Consider 11 crystals of space group Pm-3n. Using LDA in the unnamed code, we calculate the density candidate by candidate until one reaches 7.12 g/cm³ within 0.60 g/cm³. The table below gives the mean atomic mass of each candidate, which is known in advance.

| candidate | mean atomic mass (u) |
|---|---|
| Te | 128 |
| Se | 79 |
| Ni | 59 |
| Zn | 65 |
| As | 75 |
| Be | 9 |
| Cu | 64 |
| Ir | 192 |
| Nb3Pb | 121 |
| Ta | 181 |
| K | 39 |

The search is guided by a trend seen in earlier results for crystals of space group Pm-3n. In these, the ones with a higher mean atomic mass mostly have a higher density as well.

First we calculate K and obtain a density of 1.00 g/cm³. This is too low, so we turn to a crystal with a higher mean atomic mass: Se, whose mean atomic mass is 79 u. It gives 6.80 g/cm³. We have therefore found the crystal we were looking for, after two runs in total.